At which biaxial strain in its plane does the mean nearest-neighbour distance of Bi2Te3 (single layer) reach 3.1359 Å? A deviation of 0.0010 Å is allowed. The runs use SevenNet-l3i5 in SevenNet. The settings at which a calculation may be performed are restricted to -1, 0, +1 and +2 %.

The first run is at 0 %. It gives 3.1242 Å.

So far the result was too low. It is known that stretching a crystal usually moves its atoms apart. That pointed to +2 % as the next setting. The run gave 3.1389 Å.

Now the target is enclosed by the runs at 0 % and +2 %. The next setting, +1 %, sits between them. It gives 3.1315 Å.

Here the search stops without success. The results for +1 % and +2 % lie on either side of 3.1359 Å. No setting sits between these two. Neither result falls within the tolerance. Of the two, +2 % is closer, giving 3.1389 Å. A linear estimate places the target near +1.6 %.